Calculations with PBE0@PBE in GPAW were used to determine the biaxial strain in the (10-10) plane at which Si3N4 (P6_3/m) attains a minimum direct gap of 6.56 eV, within 0.01 eV. Prior to these calculations, all structures were relaxed with PBEsol. Only the settings -0.5, 0, +0.5 and +1 % are accessible in the present set of runs.

A first calculation at 0 % results in 6.71 eV.

This is too high. Since one run does not show which direction to take, a second run was made at +1 %, giving 6.56 eV. No further settings were tried, as this value falls within the tolerance. The search thus required two runs.